This section seeks the biaxial strain in the (001) plane for which HfReTe2S2 (Imm2) attains a density of 7.624 g/cm³, allowing a deviation of 0.010 g/cm³. The density is calculated with PET-MAD-S 1.6 using UPET. Runs were possible at -2, -1, 0, +1 and +2 % only, and the discussion below is confined to these settings.

At 0 %, the initial calculation yields a value of 7.698 g/cm³.

At +2 %, the calculation gives 7.562 g/cm³. This setting was selected because the preceding value was too high and because stretching a crystal usually lowers its density.

Linear estimation from the two latest runs suggests a setting of about +1.1 %. The nearest available choice, +1 %, is calculated next and yields 7.626 g/cm³.

This lies within the tolerance, and the search therefore ends after three runs.